The question is which of 11 crystals with the wurtzite structure that contain sulfur has a density of 3.29 g/cm³, within 0.20 g/cm³. I calculated the density for one candidate at a time, with PBEsol in GPAW 26.7.0. Below is the mean atomic mass of each candidate, known before the search.

| candidate | mean atomic mass (u) |
|---|---|
| LuS | 103.52 |
| InS | 73.44 |
| CdS | 72.23 |
| CuS | 47.80 |
| MnS | 43.50 |
| BeS | 20.54 |
| MgS | 28.18 |
| HgS | 116.33 |
| SnS | 75.38 |
| ZnS | 48.72 |
| AuS | 114.52 |

The choice was guided by earlier results for crystals with the wurtzite structure that contain sulfur. In those, a higher mean atomic mass mostly came with a higher density.

CdS came first. Its density is 4.87 g/cm³. The result is above the target. I moved to a crystal with a lower mean atomic mass, CuS with 47.80 u. It comes out at 4.68 g/cm³. That is too high. So the next candidate has a lower mean atomic mass: MgS, at 28.18 u. It gives 2.08 g/cm³. The linear estimate from the last two results points to a mean atomic mass near 37.31 u. The closest remaining candidate is MnS, with 43.50 u. Its result is 3.40 g/cm³. That settles it, after four runs in total.